The band gap of 10 crystals that contain lutetium is calculated one candidate at a time, with LDA in PySCF 2.15.1, until one reaches 0.806 eV within 0.100 eV. All calculations used structures relaxed earlier with PBEsol. The mean atomic mass of each candidate is already known:

| candidate | structure | mean atomic mass (u) |
|---|---|---|
| Lu2AsN | P3m1 | 109.7 |
| LuN | rock salt | 94.5 |
| LaLuAl2O6 | R32 | 46.4 |
| LuNbO4 | P-4m2 | 55.3 |
| LuNi2Sn | Heusler | 102.8 |
| LuNiBi | half-Heusler | 147.5 |
| LuTl3 | Cu3Au type | 197.0 |
| LuScGa2O6 | P-3m1 | 45.5 |
| Lu2SO2 | P-3m1 | 82.8 |
| LuTaO4 | P-4m2 | 70.0 |

The choice is guided by earlier results for crystals that contain lutetium: a higher mean atomic mass usually comes with a smaller band gap.

First candidate: LuTl3. Its band gap comes out as 0.000 eV. The result lies below the target, so LuNiBi is tried next, as its mean atomic mass is lower (147.5 u). It gives 0.148 eV. The value lies below the target, so Lu2AsN is chosen for its lower mean atomic mass, 109.7 u. It yields 0.829 eV. That is close enough to the target, and this crystal is the one looked for.